Identification of a crystal with a given longitudinal speed of sound among crystals of space group C2/m that contain sulfur

Among 14 crystals of space group C2/m that contain sulfur, one is sought whose longitudinal speed of sound equals 3.07 km/s to within 0.08 km/s. Candidates are calculated in turn with PET-MAD-S 1.6, using UPET. Previous calculations have established the volume per atom of all candidates. The values are collected in the table that follows.

```
candidate	volume per atom (Å³)
AlGaS3	19.0
Zn3Sb2S2Cl8	24.2
Mg6Te4SeS	23.9
AlWS4	18.9
Cd8Se5S3	21.9
HfTiMo2S8	19.5
Cd6Te2Se3S	24.4
Zr2TiSnS8	23.0
W2S3O3	20.8
Cs2SiS4	32.2
NaCu3S2	16.4
Cs2PdPt2S4	27.4
LaPb2PS6	24.1
SnPbTeS	29.6
```

The selection is guided by a trend found earlier for crystals of space group C2/m that contain sulfur: those with a larger volume per atom tend to have a lower longitudinal speed of sound.

The first calculation concerns W2S3O3, and the result is 4.48 km/s.

As the result exceeds the target, the next candidate should have a larger volume per atom. Cs2PdPt2S4, with 27.4 Å³, gives 2.62 km/s.

A straight line through the preceding two results points to a volume per atom of about 25.8 Å³. The candidate nearest this value is Cd6Te2Se3S (24.4 Å³), for which 3.62 km/s is obtained.

The search is concluded with a negative result. According to the results so far and the rule applied, the volume per atom of the sought crystal ought to lie in the interval from 24.4 Å³ to 27.4 Å³. Every untried candidate lies outside it. The closest value recorded is 2.62 km/s, for Cs2PdPt2S4.